Selection of a crystal with a target minimum direct gap from crystals of three elements

Among 9 crystals of three elements, the one with a minimum direct gap of 1.24 eV, within 0.10 eV, was sought. The minimum direct gap was calculated for one candidate at a time with HSE06 in VASP. The geometries were taken from an earlier relaxation with PBEsol. The candidates are listed below together with their known mean atomic mass.

```
candidate        mean atomic mass (u)
LaNbO4 (Pmc2_1)                 49.30
Al4RuOs (C2/m)                  66.54
LiInTe2 (P3m1)                  94.24
NbInO4 (Cmmm)                   45.29
Ga3AsP2 (P3m1)                  57.67
ScTaO4 (I-4m2)                  48.32
SrMnO3 (I4/mcm)                 38.11
PbTiO3 (R3m)                    60.61
Ga2BiP (I-42d)                  94.85
```

Earlier results for crystals of three elements show that those with a higher mean atomic mass mostly have a smaller minimum direct gap. This relation was used to guide the choice of candidates. The first candidate is NbInO4, whose minimum direct gap was calculated as 3.54 eV. A crystal with a higher mean atomic mass was needed after this high value, and Al4RuOs, at 66.54 u, was calculated, giving 1.17 eV. Since the result corresponds to the target of 1.24 eV, this crystal was taken as the one sought.